Calculations with rSCAN, run in GPAW, are made one candidate at a time to find which of 11 crystals that contain rubidium reaches a band gap of 6.58 eV, within 0.20 eV. Earlier calculations give the volume per atom for every candidate, as shown in the table.

```
candidate         structure  volume per atom (Å³)
Rb2Te          antifluorite                52.225
RbCl              CsCl type                30.004
RbI               rock salt                50.672
RbKTe          half-Heusler                48.895
RbCaF3     cubic perovskite                17.493
Rb3KF4                Pm-3m                21.288
RbLiSe               P4/nmm                26.611
RbF               rock salt                22.077
Rb2S           antifluorite                38.998
RbK3F4                Pm-3m                19.539
RbCdF3     cubic perovskite                17.053
```

The choice here is guided by earlier results for crystals that contain rubidium: a larger volume per atom mostly comes with a smaller band gap. The first candidate is RbCl, and its band gap comes out as 5.76 eV. To bring the value up, the search moves to a smaller volume per atom. With 22.077 Å³, RbF is chosen, and it gives 6.37 eV. A linear estimate from the last two results places the target near a volume per atom of 19.348 Å³. The closest remaining candidate is RbK3F4 (19.539 Å³), which yields 6.52 eV. With this result, the search has found its crystal after three runs.